Biaxial strain in the (111) plane and the strain normal to the plane of HfPtSi (half-Heusler)

For HfPtSi (half-Heusler), the biaxial strain in the (111) plane is varied until the strain normal to the plane lies within 0.200 % of −1.378 %. The strain normal to the plane at each setting is calculated with SevenNet-l3i5 in SevenNet. Runs are available only at -1.5, -0.75, +0.75 and +1.5 %.

The search starts at −0.75 %, where the value is 0.940 %. The result so far is too high. Since a crystal that is stretched in a plane usually gets thinner across it, the next run uses +1.5 %, which gives −1.782 %.

With the target bracketed by −0.75 % and +1.5 %, the setting +0.75 % between them comes next. It yields −0.907 %. The target of −1.378 % lies between the results for the neighbouring settings +0.75 % and +1.5 %, but neither is within the tolerance. The closest is +1.5 %, with −1.782 %. A straight line between the two results reaches the target at about +1.15 %.

The runs described above are summarized below in chronological order.

```
strain (%)  normal strain (%)
−0.75                   0.940
1.5                    −1.782
0.75                   −0.907
```